### Finding the biaxial strain in the (001) plane that gives TiMo (Cmmm) a prescribed Fermi velocity

Calculations with PBEsol in FLEUR are used to determine the biaxial strain in the (001) plane at which the Fermi velocity of TiMo (Cmmm) equals 4.44 ×10⁵ m/s, within 0.01 ×10⁵ m/s. The geometries were taken from an earlier relaxation carried out with PBE. Calculations can be carried out at the following settings only: -1, -0.5, 0, +0.5 and +1 %.

At +1 %, the calculation yields 4.49 ×10⁵ m/s. The first run was made at the extreme setting, and the value obtained is too high. Only settings on one side remain, so +0.5 % is taken next. It gives 4.46 ×10⁵ m/s. If the last two points are joined by a straight line, the target is met at roughly +0.17 %. At 0 %, the nearest setting that can be used, the result is 4.41 ×10⁵ m/s. The search is ended without success. Although 4.44 ×10⁵ m/s is bracketed by the results for 0 % and +0.5 %, both lie outside the tolerance. The best available setting is +0.5 %, with 4.46 ×10⁵ m/s, while interpolation suggests that the target would be reached at about +0.30 %.